**Finding the strain along [001] under uniaxial stress that gives CoNi3Si8 (Cmmm) a target volume per atom**

This page tracks a search for the strain along [001] under uniaxial stress that brings the volume per atom of CoNi3Si8 (Cmmm) to 13.25 Å³ within 0.01 Å³, with each run done in MACE at the MACE-MPA-0 level. The settings open to us are -3, -1.5, 0, +1.5 and +3 %, and no runs are possible in between.

At 0 %, the first calculation yields 13.27 Å³. Our current value is too high. Physics points the way here: stretching a crystal usually gives it more volume. Following that, we moved to -3 % and obtained 13.16 Å³. The target now lies between the results at -3 % and 0 %, so the next run is at -1.5 %, between the two. It gives 13.21 Å³. The target of 13.25 Å³ lies between the results for -1.5 % and 0 %, two neighbouring settings, and neither is close enough to count. The search therefore ends with 0 % as the closest setting, at 13.27 Å³. Linear interpolation between the two results suggests the target would be reached at about -0.5 %.